Adjustment of share of S replaced by Se to reach a target maximum zone-centre vibration frequency in SnS2 (Fd-3m)

The question considered here is the share of S replaced by Se at which SnS2 (Fd-3m) attains a maximum zone-centre vibration frequency of 284.9 cm⁻¹, with a tolerance of 4.0 cm⁻¹. Calculations with PBEsol, carried out in the unnamed code, are used to answer it. Calculations are available only at 0, 25, 62.5 and 87.5 %.

A first calculation at 87.5 % yields 277.7 cm⁻¹. A value that is too low at the very edge of the range leaves only one direction open. Accordingly, 62.5 % is tried next, with a result of 295.4 cm⁻¹. The results for 62.5 % and 87.5 %, two neighbouring settings, enclose the target of 284.9 cm⁻¹, and no setting between them is available. Neither result is within the tolerance. The closer one is 87.5 %, with 277.7 cm⁻¹, and a straight-line estimate reaches the target at about 77 %.